## Adjustment of biaxial strain in the (001) plane to reach the required band gap of KNbO3 (cubic perovskite)

For KNbO3 (cubic perovskite), the biaxial strain in the (001) plane was sought at which the band gap equalled 1.42 eV to within 0.01 eV. All runs used PBE in CP2K. The calculations could be set up at -2, -1, 0, +1 and +2 % and at no other settings.

At 0 %, the initial run yielded 1.40 eV.

The first value was below the target. A probe at -1 % was made next and yielded 1.42 eV.

This satisfied the target value, 1.42 eV, within the tolerance. The search was stopped after two runs.